Crystals of space group Pm-3m: screening by shear modulus

Target: a shear modulus of 43.21 GPa ± 5.00 GPa, sought among 13 crystals of space group Pm-3m. Each candidate is a separate MACE-MPA-0 calculation in MACE 0.3.16. For each candidate, the mean nearest-neighbour distance is already known from earlier calculations and is given here.

```
candidate,mean nearest-neighbour distance (Å)
Ti3NbC4,2.19
Pb4SeS3,3.04
Sc4C3N,2.33
Ca3AsN,2.58
Ta4Si3C,2.46
Cd4Se3S,2.84
GaIn3As4,2.82
MgPb3S4,2.94
B4P3N,2.12
Fe4C,2.04
Ti3CrN4,2.10
ScSn3N4,2.41
Sc3InN4,2.28
```

For crystals of space group Pm-3m, earlier results link a larger mean nearest-neighbour distance to a lower shear modulus in most cases, so candidates were chosen with this in mind.

Starting with Ti3CrN4, the calculated shear modulus is 124.77 GPa. Too high. Moving to a larger mean nearest-neighbour distance, the search takes Ca3AsN, at 2.58 Å, which returns 46.28 GPa. This crystal is therefore the one sought, and the search ends here.